Finding the biaxial strain in the (0001) plane that gives Sn5Te4Se (R-3m) a chosen volume per atom

The volume per atom of Sn5Te4Se (R-3m) is to be brought to 30.353 Å³, within 0.020 Å³, by a suitable choice of biaxial strain in the (0001) plane. The calculations use PBEsol in VASP 6.6.1. Runs are possible at -0.5, 0, +0.5 and +1 %, and not at any setting in between.

The result of the first run, at -0.5 %, is 29.924 Å³. It is known that stretching a crystal usually gives it more volume. As the value obtained so far is too low, the search moves to +0.5 %, and the result there is 30.213 Å³. Following a straight line through the last two runs, the target lies near +0.98 %. The next run uses +1 %, the nearest setting, and gives 30.354 Å³. The target, 30.353 Å³, is reached within the tolerance, so the search ends.